Search for a target band gap among crystals that contain tin

Target: a band gap of 4.640 eV (tolerance 0.200 eV) among 12 crystals that contain tin. I run HSEsol in VASP on one candidate after another. The structures were relaxed beforehand with PBEsol, not with the method used here.

Known mean atomic mass of each candidate:

```
candidate            mean atomic mass (u)
Mg4SiGeSn2N8 (P1)                   34.21
Li2CdSnS4 (Pmn2_1)                  46.66
BaSnP2O8 (C2/m)                     37.16
GeSnS4 (I-4)                        53.26
Si5SnN8 (F-43m)                     26.51
Sr2ZrSnO6 (Amm2)                    48.12
Si5GeSn2 (Cmm2)                     56.31
Si2GeSnO8 (P2)                      31.29
TiSn3Te4S4 (R3m)                    86.89
SnC (zinc blende)                   65.36
SiGe6Sn5 (P3m1)                     88.12
Mg2Cd2SiSnO8 (Imm2)                 39.16
```

I go by a trend from earlier results for crystals that contain tin: the ones with a higher mean atomic mass mostly have a smaller band gap.

First candidate: SnC. Its band gap comes out as 1.617 eV. Too low, so next a crystal with a lower mean atomic mass: Mg4SiGeSn2N8, at 34.21 u. It gives 3.047 eV. Since the value is too low, I pick Si5SnN8, whose mean atomic mass is lower at 26.51 u. Result: 4.598 eV. It matches 4.640 eV within the tolerance, so this is the crystal I wanted.